Search for the biaxial strain in the (0001) plane that gives AlGaPN (P3m1) a target density

The question is at which biaxial strain in the (0001) plane the density of AlGaPN (P3m1) reaches 3.70 g/cm³, within 0.01 g/cm³. Calculations with PBE in VASP answer it. Runs are possible only at the following settings: -0.8, 0, +0.8 and +1.6 %.

A first run at 0 % gives 3.75 g/cm³. Status: the value is too high. Known relation: stretching a crystal usually lowers its density. Next setting: +1.6 %. Result: 3.66 g/cm³. By a straight line through the last two points, the target lies near +0.89 %. +0.8 % is the nearest setting available. It yields 3.70 g/cm³. This lies within the tolerance. The search ends after three runs.